This memo tracks a search through 9 crystals that contain zirconium for a longitudinal speed of sound of 4.1 km/s, within 0.1 km/s. Each candidate is run separately with PET-OMAD-S in UPET. We already have the volume per atom of every candidate from earlier calculations. The table sums it up.

```
candidate           volume per atom (Å³)
ZrNbSiGe (Pmm2)                    17.18
ZrRh3 (Cu3Au type)                 14.84
ZrNbSi2 (Pmmm)                     16.45
Zr3HfGa2 (Fmm2)                    19.56
ZrOs (CsCl type)                   17.13
ZrHfAlN3 (I4mm)                    10.73
Zr8TeSe3N8 (Imm2)                  15.31
ZrSe2 (P2_1/c)                     22.43
ZrHf2TiSi4 (Pm)                    16.35
```

Within crystals that contain zirconium, the longitudinal speed of sound is mostly lower when the volume per atom is larger, based on earlier results. We lean on that here. The first candidate is ZrNbSi2, and its longitudinal speed of sound comes out at 6.0 km/s. That is too high, so we move to a crystal with a larger volume per atom: ZrSe2, at 22.43 Å³. It gives 4.1 km/s. This is the crystal we were looking for, so the search stops after two runs.